# Screening crystals with the rock-salt structure for a specified net spin moment per atom

The question is which of 9 crystals with the rock-salt structure reaches a net spin moment per atom of 2.479 μB to within 0.060 μB. Candidates are calculated one after another with r2SCAN in GPAW 26.7.0. The table below lists the volume per atom of each candidate, taken from earlier calculations.

<table>
<tr><th>candidate</th><th>volume per atom (Å³)</th></tr>
<tr><td>FeO</td><td>9.77</td></tr>
<tr><td>NiO</td><td>9.23</td></tr>
<tr><td>VCl</td><td>19.14</td></tr>
<tr><td>FeSe</td><td>18.14</td></tr>
<tr><td>CoH</td><td>6.30</td></tr>
<tr><td>CoO</td><td>9.38</td></tr>
<tr><td>FeS</td><td>15.66</td></tr>
<tr><td>MnS</td><td>17.84</td></tr>
<tr><td>MnO</td><td>11.22</td></tr>
</table>

Earlier results for crystals with the rock-salt structure show that those with a larger volume per atom mostly have a larger net spin moment per atom. This guides the choice of candidates. The search starts with CoO, which gives 1.500 μB. Since the value lies below the target, MnS is chosen for its larger volume per atom of 17.84 Å³. Its result is 2.487 μB. The value 2.487 μB for MnS satisfies the target of 2.479 μB, which ends the search after two runs.